This search goes through 8 crystals of space group R-3m to find one with a Debye temperature of 895.87 K, within 30.00 K. The Debye temperature is calculated for one candidate at a time, using PET-OMAD-S in UPET 0.3.1. Earlier calculations give the volume per atom for each candidate:

| candidate | volume per atom (Å³) |
|---|---|
| KBiS2 | 26.577 |
| Ir | 14.037 |
| As | 20.716 |
| HfTiB2 | 12.534 |
| NbV2B6 | 8.210 |
| NaBiS2 | 23.488 |
| TiCu | 13.775 |
| RbBiS2 | 27.987 |

Earlier results for crystals of space group R-3m show that those with a larger volume per atom mostly have a lower Debye temperature. We use that to pick the next candidate.

Starting with Ir, we get 415.14 K. That is too low, so we pick a crystal with a smaller volume per atom next: NbV2B6, whose volume per atom is 8.210 Å³. It gives 956.45 K. To bring the value down, we choose a crystal with a larger volume per atom, namely HfTiB2 (12.534 Å³). The result is 440.13 K. The search ends here. From the numbers so far and the rule guiding the search, the crystal we want needs a volume per atom somewhere between 8.210 Å³ and 12.534 Å³. None of the candidates still untested falls in that range, so we are stopping. The best we saw was NbV2B6, with 956.45 K.